We looked for the strain along a shortest lattice vector under uniaxial stress that brings the mean nearest-neighbour distance of GeSe (single layer) to 2.5014 Å, with a tolerance of 0.0005 Å, using PBEsol in GPAW. Only the settings 0, +0.75, +1.5 and +3 % were possible for the runs.

At 0 %, the result is 2.5062 Å. The value from the first run, at the extreme setting, was too high. With only one direction left to go, we moved on to +1.5 %. This run gave 2.5016 Å. That is within the tolerance, so the search stops here.